**ZnO (zinc blende): thickness of a film with (110) faces required for a given minimum direct gap**

The aim was to find the thickness of a film with (110) faces at which the minimum direct gap of ZnO (zinc blende) reached 1.126 eV, within 0.020 eV. This was determined by calculations with PBEsol in VASP 6.6.1. Calculations could be carried out only at 4.8, 6.4, 8.1 and 9.7 Å.

The first run, at 8.1 Å, gave 1.205 eV. With the result too high and no direction yet known, the next run was placed at 4.8 Å. It gave 1.480 eV.

The previous step had gone the wrong way. With the direction reversed, the next run at 9.7 Å gave 1.117 eV. This met the tolerance, and the search stopped after three runs.